## Biaxial strain in the (001) plane and the density of HfWO5 (Pmm2)

The question here is at which biaxial strain in the (001) plane the density of HfWO5 (Pmm2) comes within 0.02 g/cm³ of 7.59 g/cm³. I answered it with PBEsol calculations in VASP 6.6.1. My runs can be set up at -1, 0, +1 and +2 % and nowhere else.

The first run, at 0 %, gives 7.48 g/cm³. So far the value is too low. Since stretching a crystal usually lowers its density, I moved to -1 %, which gives 7.60 g/cm³. This is within the tolerance, so I ended the search here.